What we want is the biaxial strain in the (10-10) plane at which SiGe2Sn (R3m) has a strain normal to the plane of 0.3 %, give or take 0.1 %. To find it, we run PET-OMat-S calculations in UPET 0.3.1. Our options for the calculation are -1, -0.5, +0.5 and +1 %. Any answer has to be one of these.

The first run, at -1 %, gives 0.6 %.

Here is the reasoning. The value is too high, and a crystal that is stretched in a plane usually gets thinner across it. Following that, we pick -0.5 % and get 0.3 %. So we are within the tolerance of the target and can stop here.